Finding a target band gap among crystals that contain gallium

The task here is to find, among 11 crystals that contain gallium, a crystal whose band gap is 0.724 eV within 0.050 eV. Each candidate is calculated in turn with PBE+D3 in CP2K 2026.2. These calculations start from structures relaxed with PBEsol, not with the method used for the properties themselves.

The mean atomic mass of each candidate is already known and is listed in the table below.

| candidate | structure | mean atomic mass (u) |
|---|---|---|
| AlGa3SbAs3 | P3m1 | 73 |
| AlGaIn2S6 | P-6m2 | 52 |
| Al6GaInAs8 | Imm2 | 59 |
| AlGaSe3 | Cm | 67 |
| Ba2Ga2HgO6 | R-3m | 65 |
| AlGaIn4N6 | Pm | 53 |
| AlGaInAs3 | Imm2 | 73 |
| GaB3SbN3 | R3m | 33 |
| GaInBiSb | R3m | 129 |
| Ga5As2P3 | I-4m2 | 59 |
| Al2GaInN4 | P4/mmm | 37 |

Among crystals that contain gallium, a higher mean atomic mass mostly goes with a smaller band gap, as earlier results show. This tells us which candidates to try first. We begin with Al6GaInAs8, whose band gap comes out at 1.033 eV. To bring the value down, the next candidate is AlGaSe3, with a higher mean atomic mass, namely 67 u. Its result is 0.730 eV. This value lies within the tolerance of the target, so this crystal is the one we were looking for.